For ZrWO5 (Pm), we look for the biaxial strain in the (100) plane that gives a band gap of 2.9 eV within 0.1 eV, using HSE06@PBE calculations in GPAW. We first relax all structures with PBEsol and then run the calculations on them. We restrict the calculations to the settings -4.5, -3, -1.5 and 0 %, since the setup admits no others.

We start at 0 % and obtain 2.4 eV. With the first setting at the edge of the range and its value too low, the search has only one direction to go. It proceeds to −1.5 %, which gives 2.9 eV. This lies within the tolerance, and the search ends after two runs.